This search targets a Fermi velocity of 2.145 ×10⁵ m/s, within 0.005 ×10⁵ m/s, for Ti2BrN (Pmm2), varying the biaxial strain in the (001) plane. All runs use PBE in VASP. Runs can be performed at -0.75, 0, +0.75 and +1.5 %, and at no other setting.

Run 1 is made at 0 % and gives 2.209 ×10⁵ m/s.

Being too high, and with the direction not yet known from one run, the result calls for a second run at +1.5 %. This gives 2.148 ×10⁵ m/s. This lies within the tolerance of the target value, and the search ends here.